The target for ZnPbI4 (P3m1) is a mean nearest-neighbour distance of 3.0460 Å, within 0.0008 Å. The setting to find is the biaxial strain in the (0001) plane, and CHGNet 0.3.0+D3(BJ) calculations in the chgnet package are used for it. The available settings are -2.4, -1.2, 0, +1.2 and +2.4 %, and no others.

We start at 0 % and get 3.0413 Å.

We are too low at the moment. Since stretching a crystal usually moves its atoms apart, +1.2 % is the sensible next step. It comes out at 3.0455 Å.

Good enough. The search is finished.